For As4Se3S3 (single layer), the biaxial strain in its plane is sought that gives a band gap of 0.94 eV to within 0.01 eV. Each setting is evaluated with PBE+D4 in VASP. Structural relaxation preceded the calculations and was carried out with PBE. Calculations are available only at -1, 0, +1 and +2 %, so the question can be answered only for these settings.

Starting at 0 %, the calculation returns 0.89 eV. With the result below the target and no direction yet known, a second run at -1 % is needed. It gives 0.94 eV. Since the target of 0.94 eV is met within the tolerance, the search stops here.